# Volume per atom of Ba2TaBiO6 (R-3) as a function of biaxial strain in the (10-10) plane

At which biaxial strain in the (10-10) plane does Ba2TaBiO6 (R-3) reach a volume per atom of 15.204 Å³, within 0.030 Å³? Runs with PBEsol in the unnamed code answer this. The available settings are -2, -1, 0, +1 and +2 %, and no others can be run.

The first calculation, at +1 %, returns 15.580 Å³. As stretching a crystal usually gives it more volume, a value that is too high calls for a step toward 0 %. That run gives 15.528 Å³.

Right direction, not far enough. Next run at -1 %: 15.383 Å³. The last two runs put the target at about -2.2 % on a straight line. The closest setting, -2 %, gives 15.207 Å³. That meets the target of 15.204 Å³ within tolerance. Search closed after four runs.

The table gives all runs described here, in chronological order.

```
strain (%)  volume per atom (Å³)
1                         15.580
0                         15.528
-1                        15.383
-2                        15.207
```